**Crystal selection by mean nearest-neighbour distance among crystals of space group Pnma**

Among 13 crystals of space group Pnma, a crystal with a mean nearest-neighbour distance of 2.35 Å (tolerance 0.02 Å) is sought. Each candidate is calculated separately with PBE in SIESTA.

For guidance, the previously known mean atomic mass of each candidate is listed.

| candidate | mean atomic mass (u) |
|---|---|
| TaS | 106.5 |
| GaRu | 85.4 |
| BaI2 | 130.4 |
| PtGe | 133.9 |
| FeAs | 65.4 |
| Ni2Si | 48.5 |
| GaAu | 133.3 |
| YNi | 73.8 |
| LiNbO3 | 29.6 |
| CoSi | 43.5 |
| Pd2Si | 80.3 |
| Pt2Si | 139.4 |
| IrSi | 110.2 |

Earlier results for crystals of space group Pnma show that those with a higher mean atomic mass mostly have a larger mean nearest-neighbour distance. This guides the choice of candidates.

Run 1, YNi: 2.70 Å. To lower the result, LiNbO3 is chosen, whose mean atomic mass is lower (29.6 u). Its value is 1.93 Å. Linear estimate: target at mean atomic mass ≈ 53.7 u. Nearest remaining candidate: Ni2Si, mean atomic mass 48.5 u. Result: 2.33 Å. This is the crystal that was looked for. No further candidates are examined.